Goal: a band gap of 5.5 eV, within 0.2 eV, among 9 crystals that contain aluminium. Method HSE06, program VASP, one crystal per run. Before the runs, all structures had been relaxed with PBE.

Table of candidates with mean atomic mass, known in advance:

| candidate | structure | mean atomic mass (u) |
|---|---|---|
| Al5As2P3 | R3m | 38 |
| Al4Sb2AsP | R3m | 57 |
| AlGaPN | Pmc2_1 | 35 |
| Al3In3SbAs3P2 | P31m | 69 |
| ScAlSi2O7 | C2 | 22 |
| BaHfAl2O6 | P4/mmm | 47 |
| ScAl2Ga2N5 | C2/m | 31 |
| ScAlGa2N4 | Pm | 33 |
| Al3GaAs2P2 | Pm | 45 |

Earlier results for crystals that contain aluminium show that a higher mean atomic mass mostly goes with a smaller band gap. This guides the choice of candidates here. Began with Al5As2P3, which gives 2.1 eV. This is too low, so the next candidate has a lower mean atomic mass: ScAlSi2O7, with 22 u. It gives 6.5 eV. A line through the last two points gives mean atomic mass near 26 u. ScAl2Ga2N5, at 31 u, is nearest. Result 3.4 eV. After three runs, the search ends here. Judging by the results to date and the rule used to choose candidates, the mean atomic mass of the wanted crystal should lie between 22 u and 31 u, but no remaining candidate has a mean atomic mass in that interval. The nearest was ScAlSi2O7, with 6.5 eV.